Target: density of LiAlO2 (R-3m) equal to 3.43 g/cm³, tolerance 0.01 g/cm³. Variable: pressure. Method: PBEsol. Program: Quantum ESPRESSO 7.5. Runs are available only at the following settings: 0, 1.5, 3 and 4.5 GPa.

First run: setting 3 GPa, result 3.46 g/cm³.

Because pressure raises the density, and the value obtained so far is too high, the search moves to 1.5 GPa. This run gives 3.43 g/cm³.

This is within the tolerance, and the search ends.